Search among point defects in crystals that contain germanium for a target maximum gap near the Fermi level

This search looked among 11 point defects in crystals that contain germanium for one with a maximum gap near the Fermi level of 2.5 eV, within 0.1 eV. Candidates were calculated one after another using PBEsol in the unnamed code.

Values of the distance to the site's neighbours were available from earlier calculations for all candidates. They are collected in the table below.

```
candidate   crystal structure                                              defect  mean distance to neighbours (Å)
Ti2Pt2SiGe              P-4m2  12.5% Ta, −0.75% biaxial strain in the (001) plane                            2.528
Ag2GeS3                Cmc2_1                          Ga-doped, cell of 36 atoms                            2.292
Hf2SiGeO8               I-4m2                                             12.5% N                            1.729
MgZnGe2O6                  R3                           H-doped, cell of 40 atoms                            2.045
SiGeO4                 C222_1                          Sb-doped, cell of 24 atoms                            1.983
La2MgGeO6                 R-3                          Al-doped, cell of 40 atoms                            1.904
Al6Ge5                   R-3c                           P-doped, cell of 66 atoms                            2.566
Mg2GeO4                spinel                          In-doped, cell of 56 atoms                            2.037
GeNi2O4                spinel                          In-doped, cell of 28 atoms                            2.144
Si3Ge                    P3m1                          Al-doped, cell of 36 atoms                            2.433
Si3Ge3N8                   Pm                                            16.7% Al                            1.837
```

Candidates were chosen using a trend seen in earlier results for point defects in crystals that contain germanium, where a larger distance to the site's neighbours mostly came with a smaller maximum gap near the Fermi level. First, Al-doped La2MgGeO6 was calculated, giving 4.4 eV. The result was above the target, and the next candidate was chosen with a larger distance to the site's neighbours. This was Ga-doped Ag2GeS3 (2.292 Å), which gave 0.4 eV. The straight line through the two latest results met the target at a distance to the site's neighbours of about 2.088 Å, and H-doped MgZnGe2O6, at 2.045 Å, was the nearest candidate left. It gave 3.1 eV. A linear estimate from the last two results placed the target near a distance to the site's neighbours of 2.100 Å. The closest remaining candidate was In-doped GeNi2O4, at 2.144 Å, which gave 0.5 eV. No crystal was found. Over four runs, the computed values, together with the search rule, narrowed the expected distance to the site's neighbours to the range from 2.045 Å to 2.144 Å. No untried candidate lay in this range. The closest computed value was 3.1 eV, for H-doped MgZnGe2O6.